I looked for a maximum zone-centre phonon frequency without LO shift of 617.54 cm⁻¹, within 7.00 cm⁻¹, among 12 crystals of four elements. Each candidate was calculated in turn, using PET-OMat-S in UPET 0.3.1.

Below is what earlier calculations give for the volume per atom of each candidate.

```
candidate           volume per atom (Å³)
Hg6Te3Se2S (P3m1)                  33.20
Cd3BiAs2N (P-6m2)                  27.29
AlTlAsP (Pmn2_1)                   25.60
MgSc4MnSe8 (F-43m)                 25.06
Mg2Zn2TeSe3 (Fmm2)                 26.85
AlGa3InN5 (Cm)                     10.23
VCoNiSi3 (R3m)                     13.22
SnPbTeS (R3m)                      29.99
LaGaNi2Si (I4mm)                   17.10
MnFe7CoNi5 (P4mm)                  11.15
CoNi2PdSi8 (Cm)                    13.80
AgIrWMo (Pmm2)                     15.61
```

I chose by volume per atom. In earlier results for crystals of four elements, crystals with a larger volume per atom mostly have a lower maximum zone-centre phonon frequency without LO shift.

AgIrWMo came first, with a result of 232.46 cm⁻¹.

That falls short. A crystal with a smaller volume per atom should help, so I ran MnFe7CoNi5, whose volume per atom is 11.15 Å³. It gave 282.56 cm⁻¹.

Too low. Next was AlGa3InN5, with a smaller volume per atom of 10.23 Å³. The result was 621.01 cm⁻¹.

This one fits, so I stopped here.